The aim is to find, among 11 crystals that contain phosphorus, one with a maximum zone-centre phonon frequency without LO shift of 262 cm⁻¹ to within 30 cm⁻¹. Each candidate was calculated in turn with optB88-vdW in CP2K. From earlier calculations, the candidates have the following volumes per atom:

```
candidate        volume per atom (Å³)
AlInAsP (R3m)                    25.0
B2PN (Cmm2)                      13.0
ZrP (rock salt)                  18.7
CaPCl (I4mm)                     27.5
Ga2PN (P3m1)                     16.3
In2PN (P3m1)                     21.3
Ca2PCl (R-3m)                    25.4
BaPCl (I4mm)                     32.1
NbP (I4_1md)                     16.2
B2PN (R3m)                        8.9
TaP (rock salt)                  16.3
```

Among earlier results for crystals that contain phosphorus, those with a larger volume per atom mostly have a lower maximum zone-centre phonon frequency without LO shift, which guides the choice here. Starting with ZrP, we obtain 310 cm⁻¹. Too high. A larger volume per atom should help, so In2PN (21.3 Å³) comes next, giving 462 cm⁻¹. The result for In2PN moved away from the target, against the rule of thumb, so the volume per atom is not all that counts. The search continues. Since the result is too high, the next candidate should have a larger volume per atom. We take Ca2PCl (25.4 Å³) and get 278 cm⁻¹. Ca2PCl gives 278 cm⁻¹, close enough to 262 cm⁻¹.